### Finding the biaxial strain in the (10-10) plane that gives MnCO3 (R-3c) a target minimum direct gap

I look for the biaxial strain in the (10-10) plane that gives MnCO3 (R-3c) a minimum direct gap of 2.65 eV, within 0.01 eV. Method: PBE, run in CP2K 2026.2. All structures had been relaxed with r2SCAN first. I have no settings other than -1, 0, +1 and +2 % to work with.

Starting point 0 %. Result: 2.61 eV. That is below the target. I cannot yet tell the direction, so I run -1 % as well. Result: 2.52 eV. Wrong direction. I go to the other side, +1 %. It gives 2.65 eV. This result is within the tolerance, so no further runs are needed.